For Cd4TeSe2S (Pm), the biaxial strain in the (001) plane is varied until the volume per atom reaches 28.759 Å³ within 0.050 Å³. Each run is a PBEsol calculation in VASP. No values are stored for settings other than -2, -1, 0, +1 and +2 %.

First, at −1 %: 28.469 Å³.

So far the result is too low, and stretching a crystal usually gives it more volume. This points to 0 % as the next setting. It gives 28.725 Å³.

That result is close enough to 28.759 Å³, and the search stops after two runs.